The aim is to find the share of Ge replaced by Si at which Ge4Sn (C2/m) has a lattice parameter c of 9.8368 Å, to within 0.0200 Å. Each trial setting is calculated with r2SCAN using the unnamed code. Runs are available at 0, 12.5, 50, 87.5 and 100 % and at no other settings.

We begin at 100 % and obtain 9.8001 Å. With the starting setting at the edge of what is available and its result below the target, the search can only proceed in one direction. It moves to 87.5 %, where the calculation returns 9.8419 Å. This is within the tolerance, so the search is complete. An interpolation between the runs suggests that the value would be exactly 9.8368 Å at about 89.0 %.